Finding the biaxial strain in the (0001) plane at which MgTiBi2O6 (R-3) has a given band gap

Exercise: at which biaxial strain in the (0001) plane does the band gap of MgTiBi2O6 (R-3) reach 4.097 eV, within 0.009 eV? We answer this with calculations using B3LYP in VASP. Structure relaxation was done earlier, with PBEsol. Only the following settings can be computed: -3, -1.5, 0, +1.5 and +3 %.

The first setting is 0 %. The value there is 4.134 eV. The value is above the target. We do not yet know the direction. A second run at -1.5 % gives 4.099 eV. That is within the tolerance, and no further run is needed.